A target band gap for CdSn3O4 (single layer): search over the strain along the line at right angles to a shortest lattice vector under uniaxial stress

For CdSn3O4 (single layer), a band gap of 1.77 eV is wanted, within 0.01 eV. The strain along the line at right angles to a shortest lattice vector under uniaxial stress that gives it is found from PBEsol calculations in VASP 6.6.1. Calculations can be carried out at -2, -1, 0, +1 and +2 %, and at no other settings.

At 0 %, a first value of 1.75 eV is obtained. The value is too low. Which way to go cannot be told from one run. A second run at −1 % gives 1.70 eV.

The last change moved away from the target. So +1 % is tried instead. The result is 1.77 eV. With this, the tolerance is met after three runs. No further runs are made.